Tuning the Fermi velocity of PtSe2 (CdI2 type) by biaxial strain in the (0001) plane

The task is to find the biaxial strain in the (0001) plane at which the Fermi velocity of PtSe2 (CdI2 type) reaches 4.321 ×10⁵ m/s, within 0.020 ×10⁵ m/s. This is determined by calculations with r2SCAN in GPAW. Structures were taken from a prior relaxation with PBE+D3(BJ). Permitted settings for the runs: -2.25, -1.5, -0.75 and 0 %.

A first calculation at 0 % yields 4.653 ×10⁵ m/s. Run 1 was made at an extreme setting. Its result exceeds the target, which leaves the settings on one side as the only candidates. -0.75 % follows and yields 4.558 ×10⁵ m/s. A linear estimate from the last two points puts the target near -2.62 %. The run at -2.25 %, the closest available setting, gives 4.323 ×10⁵ m/s. The result is within the tolerance, so no further runs are needed. Total: three runs.

All runs are summarised below in the order of execution.

| strain (%) | mean Fermi velocity (×10⁵ m/s) |
|---|---|
| 0 | 4.653 |
| -0.75 | 4.558 |
| -2.25 | 4.323 |